The aim of this search is to find the pressure at which the longitudinal speed of sound of SiO2 (rutile) reaches 11.69 km/s, within 0.02 km/s. Each run is a PBEsol calculation in Quantum ESPRESSO 7.5. Only the settings 0, 2, 4 and 8 GPa can be computed.

The search starts at 0 GPa, where the result is 11.63 km/s.

Because the first run was made at an extreme setting and came out too low, every remaining choice lies on one side of it. The workflow therefore moves to 4 GPa, and this run returns 11.83 km/s.

The last two results define a straight line that reaches the target at about 1.2 GPa. Since the closest setting available is 2 GPa, the next run uses it and gives 11.73 km/s.

No available setting meets the tolerance. The neighbouring settings 0 GPa and 2 GPa give results on either side of 11.69 km/s, and of the two, 2 GPa comes closest with 11.73 km/s. Interpolating linearly between them places the target near 1.2 GPa.